### Finding the biaxial strain in the (10-10) plane that gives GaP (wurtzite) its desired volume per atom

At which biaxial strain in the (10-10) plane does the volume per atom of GaP (wurtzite) reach 20.68 Å³, within 0.03 Å³? Calculations with SevenNet-0 in SevenNet are used to answer this question. Calculations are available only at the following settings: -0.8, 0, +0.8 and +1.6 %.

Starting at 0 % gives a value of 20.87 Å³. It is well established that stretching a crystal usually gives it more volume. As the current result was too high, the setting -0.8 % was the sensible next choice, and it returned 20.69 Å³. The value is acceptably close to 20.68 Å³, and no further runs are required.